To find a density of 5.4 g/cm³, within 0.3 g/cm³, among 9 crystals that contain carbon, we calculate the density of single candidates in turn, with PBEsol+SOC in VASP.

Each candidate's mean atomic mass is already available. The table below collects these values.

```json
[
  {"candidate": "Cu2C (antifluorite)", "mean atomic mass (u)": 46.4},
  {"candidate": "NbAlC2 (P-6m2)", "mean atomic mass (u)": 36.0},
  {"candidate": "TaNbC2 (P-6m2)", "mean atomic mass (u)": 74.5},
  {"candidate": "HfNbC2 (P-6m2)", "mean atomic mass (u)": 73.9},
  {"candidate": "ZrC (rock salt)", "mean atomic mass (u)": 51.6},
  {"candidate": "Mg2C (antifluorite)", "mean atomic mass (u)": 20.2},
  {"candidate": "Sc3InC (Pm-3m)", "mean atomic mass (u)": 52.3},
  {"candidate": "NbWC2 (P-6m2)", "mean atomic mass (u)": 75.2},
  {"candidate": "TaC (rock salt)", "mean atomic mass (u)": 96.5}
]
```

Earlier results for crystals that contain carbon show that those with a higher mean atomic mass mostly have a higher density. We use this to guide the choice.

Starting with TaC, we obtain 14.6 g/cm³. The result is above the target. We therefore try NbAlC2, with a lower mean atomic mass of 36.0 u, and obtain 5.6 g/cm³. That is close enough to the target of 5.4 g/cm³, so this crystal is our answer.